# Screening gallium-doped crystals for a target substitution energy

To find a crystal among 10 gallium-doped crystals with a substitution energy of 0.28 eV, within 0.05 eV, the candidates were calculated one by one with PBE, using the unnamed plane-wave code.

For each candidate, the change in volume per atom from earlier calculations is collected in the table below.

| candidate | crystal structure | defect | change in volume (%) |
|---|---|---|---|
| CaHgGeSe3 | P-6 | Ga-doped, cell of 36 atoms | -1.8 |
| Ge | R-3 | Ga-doped, cell of 32 atoms | -0.3 |
| Ni2CuSn | Amm2 | Ga-doped, cell of 32 atoms | -1.5 |
| PtIr7 | C2/m | Ga-doped, cell of 32 atoms | -0.2 |
| WSiGe | Cm | Ga-doped, cell of 45 atoms | -0.1 |
| HgS | P6_3mc | Ga-doped, cell of 36 atoms | -0.6 |
| Si2Ge | Cm | Ga-doped, cell of 24 atoms | 0.7 |
| SrTiO3 | cubic perovskite | Ga-doped, cell of 40 atoms | 0.2 |
| Al3In2CuO8 | Cm | Ga-doped, cell of 28 atoms | -2.7 |
| NaLiSn4As4 | P2/m | Ga-doped, cell of 30 atoms | 0.1 |

Among gallium-doped crystals, earlier results had shown that a larger change in volume per atom was mostly accompanied by a higher substitution energy. I used this to choose the next candidate.

1. The calculation for Ga-doped WSiGe, the first candidate, gave -0.29 eV.
2. The result was too low. A candidate with a larger change in volume per atom was therefore chosen, Ga-doped SrTiO3 at 0.2 %, and it gave 5.68 eV.
3. As the result lay above the target, Ga-doped NaLiSn4As4 was taken next for its smaller change in volume per atom of 0.1 %, and it gave 0.09 eV.

The search ended without a match. Based on the results and the rule that guided the search, the wanted crystal should have had a change in volume per atom between 0.1 % and 0.2 %, but none of the untried candidates fell in that range. The closest result was that of Ga-doped NaLiSn4As4, at 0.09 eV.